# Matching a chosen band gap among crystals of space group Cc: a worked exercise

Problem: which of 12 crystals of space group Cc has a band gap of 0.56 eV, within 0.07 eV? We calculate the band gap one candidate at a time, with PBEsol in GPAW. Earlier calculations provide one number per candidate, the mean nearest-neighbour distance. The table shows them.

```
candidate    mean nearest-neighbour distance (Å)
Cd4SiS6                                     2.34
Cd4GeS6                                     2.38
HfSnO4                                      1.93
Ga4BiSb3                                    2.65
GaCuHg2Se3S                                 2.41
ZnSnAsP                                     2.42
In2S3                                       2.46
AlInS3                                      2.27
Al2Se3                                      2.37
GaAgTeSe                                    2.53
AlGaInAs3                                   2.48
In2SeS2                                     2.57
```

We can use a trend found in earlier results for crystals of space group Cc. In these crystals, the band gap is mostly smaller where the mean nearest-neighbour distance is larger. That guides our choice. The first candidate is In2SeS2. Its band gap comes out as 0.00 eV. This is too low. So we choose a crystal with a smaller mean nearest-neighbour distance: AlGaInAs3, with 2.48 Å. It gives 0.58 eV. The value matches the target within the tolerance. This crystal is the one sought, found after two runs.